### Choosing the share of Al replaced by Ga that gives Al2O3 (C2/m) a target band gap

Using SIESTA 5.4.2 and revPBE+D3, we search for the share of Al replaced by Ga at which Al2O3 (C2/m) reaches a band gap of 3.7 eV within 0.1 eV. Calculations are available only at the following settings: 0, 25, 50, 75 and 100 %.

The first run, at 75 %, gives 2.5 eV.

One run cannot show whether to increase or decrease the setting, and the value is too low. At 25 % we obtain 3.7 eV. Since this result is within the tolerance of the target, no further run is needed.